This section finds the strain along [111] under uniaxial stress that gives Si (diamond) a band gap of 0.489 eV. The tolerance is 0.020 eV. PBE calculations in FLEUR are used. Relaxation of the structures was done earlier with PBEsol, not with the method used here. Runs are possible only at -3, -2, -1 and 0 %.

A first calculation at 0 % yields 0.578 eV.
The starting setting was at the edge of the range, and its value is too high. So the search can only move one way. Next is -1 %, with a result of 0.488 eV.
This is within the tolerance, so the search ends.